**Search over biaxial strain in the (0001) plane for a set mean nearest-neighbour distance in CuCl (wurtzite)**

This brief seeks the biaxial strain in the (0001) plane that brings the mean nearest-neighbour distance of CuCl (wurtzite) to 2.3870 Å within 0.0008 Å, using GFN1-xTB in tblite. Calculations are restricted to -1, -0.5, 0, +0.5 and +1 %, with no values in between.

At 0 %, the first result is 2.3848 Å. So far the value is too low. It is known that stretching a crystal usually moves its atoms apart. Accordingly, +1 % is tried next and gives 2.3921 Å.

The straight line through the two most recent runs meets the target at about +0.30 %. At +0.5 %, the nearest setting, the result is 2.3886 Å. No available setting gives 2.3870 Å within the tolerance. The neighbouring settings 0 % and +0.5 % bracket it, and +0.5 % is the closer, with 2.3886 Å. On a straight line between them, the target is reached at about +0.29 %.

For reference, the runs are tabulated here in the sequence in which they were made.

| strain (%) | mean nearest-neighbour distance (Å) |
|---|---|
| 0 | 2.3848 |
| 1 | 2.3921 |
| 0.5 | 2.3886 |